Choosing share of Te replaced by Se to set the mean nearest-neighbour distance of In2TeS4 (I4/m)

Question: what share of Te replaced by Se gives In2TeS4 (I4/m) a mean nearest-neighbour distance of 2.5161 Å, within 0.0010 Å? The runs below use r2SCAN as implemented in VASP. Runs are available at 0, 33.3, 66.7 and 100 % and at no other settings.

Run one, at 33.3 %: 2.5205 Å. The value is above the target. To find the direction, I run a second point at 0 %, which gives 2.5281 Å.

Drawing a straight line through the last two results puts the target near 53 %. At 66.7 %, the nearest setting, I obtain 2.5136 Å. The search ends without a match. Results for 33.3 % and 66.7 %, adjacent settings, fall on either side of 2.5161 Å, and both are outside the tolerance. 66.7 % comes closest at 2.5136 Å. Interpolating linearly between them, I estimate the target setting at about 55 %.

All runs from this brief appear below in the order in which they were made.

```
share replaced (%)  mean nearest-neighbour distance (Å)
33.3                                             2.5205
0                                                2.5281
66.7                                             2.5136
```